## Screening of crystals of four elements for a target formation energy

The question was which of 11 crystals of four elements would reach a formation energy of -0.9927 eV/atom, to within 0.0700 eV/atom. To answer it, the formation energy was calculated for one candidate after another with SevenNet-0+D3(BJ), using SevenNet. The known mean atomic mass of the candidates is listed in the next table.

```
candidate   structure  mean atomic mass (u)
HfSnSe2S2        P2/m                  86.5
CdHgTeS          P3m1                 118.2
Sc3AlIn2N6       C2/m                  39.6
YSc4InN6           Cm                  39.0
NaYSO            Pmm2                  40.0
NaAsNF            R3m                  32.7
BiSbTe2Se      P2_1/m                 133.0
AlGaIn2Se6      P-6m2                  80.0
TiSiCO6            P2                  20.4
ZrGePb2O6        Amm2                  67.4
AlGa3In2P6       P3m1                  54.3
```

Earlier results showed a trend for crystals of four elements: those with a higher mean atomic mass mostly had a higher formation energy. This guided which candidate was tried. The search began with BiSbTe2Se. Its formation energy came out as -0.2459 eV/atom. Since the result was above the target, I moved to a lower mean atomic mass and took HfSnSe2S2 (86.5 u). This gave -0.9837 eV/atom. This matched the target of -0.9927 eV/atom, and the search was stopped.